Goal of this workflow: a uniaxial stress of −1.097 GPa (within 0.300 GPa) for Co2NiAg (P3m1), reached by adjusting the strain along [0001] under uniaxial stress. Each run is a PBEsol calculation in VASP 6.6.1. Calculations are possible at -1, -0.5, +0.5 and +1 %, and at no other settings.

We start at −1 % and get −2.612 GPa. The current result is too low. It is known that more stretching needs more tensile stress, so the search continues with +0.5 %. This gives 1.244 GPa. A linear estimate from the last two runs suggests −0.41 %. The nearest setting on offer is −0.5 %, and it gives −1.284 GPa. This meets the target within the tolerance. The search took three runs in total.

All runs are summarised in the following table, kept in the order in which they ran.

```
strain (%)  uniaxial stress (GPa)
−1                         −2.612
0.5                         1.244
−0.5                       −1.284
```